### Tuning the maximum zone-centre phonon frequency without LO shift of AlP (zinc blende) by biaxial strain in the (001) plane

The task is to find the biaxial strain in the (001) plane for which the maximum zone-centre phonon frequency without LO shift of AlP (zinc blende) equals 425.2 cm⁻¹, allowing 0.5 cm⁻¹. Runs are done with PBE in ABINIT. Only 0, +0.75, +1.5 and +2.25 % can be run, and nothing else is available.

At 0 % the result is 428.2 cm⁻¹. An end setting was used first and its value is too high. Only one side is left to search, and +1.5 % comes next, with 421.3 cm⁻¹. A straight line through the last two runs reaches the target at about +0.65 %. Nearest available setting is +0.75 %, which gives 424.9 cm⁻¹. Inside the tolerance, so search finished. Total: three runs.